Among 10 films that contain cadmium, the one with an ionisation energy of 3.79 eV, within 0.08 eV, is sought. Candidates are calculated one after another with PBEsol, using the unnamed plane-wave code. For each candidate, the mean nearest-neighbour distance has been determined in earlier calculations:

| candidate | crystal structure | film | mean nearest-neighbour distance (Å) |
|---|---|---|---|
| CsCd4As3(11-20) | R-3m | 4.5 Å | 2.7200 |
| CdTe(11-20) | wurtzite | 11.5 Å | 2.7703 |
| CdSnO3(11-20) | R-3 | 11.0 Å | 2.0693 |
| Cd6TeS5(100) | C2 | 18.9 Å | 2.5205 |
| Zn4CdTe4Se(100) | Imm2 | 4.3 Å | 2.5079 |
| ZnCdTe2(11-20) | P3m1 | 11.0 Å | 2.6463 |
| NaCdSb(010) | Pnma | 4.7 Å | 2.8829 |
| CdS(110) | zinc blende | 6.2 Å | 2.4681 |
| ZnCd2Te3(100) | Imm2 | 6.7 Å | 2.6596 |
| In4CdSb4S(11-20) | R3m | 9.1 Å | 2.7085 |

Previous results for films that contain cadmium show mean nearest-neighbour distance and ionisation energy varying in opposite directions in most cases, those with a larger mean nearest-neighbour distance having a lower ionisation energy. This was used to direct the search.

The first calculation, for In4CdSb4S(11-20), yields an ionisation energy of 4.77 eV. To lower the result, a candidate with a larger mean nearest-neighbour distance is selected: NaCdSb(010) (2.8829 Å), giving 3.85 eV. As the result lies within the tolerance, the search ended with this crystal.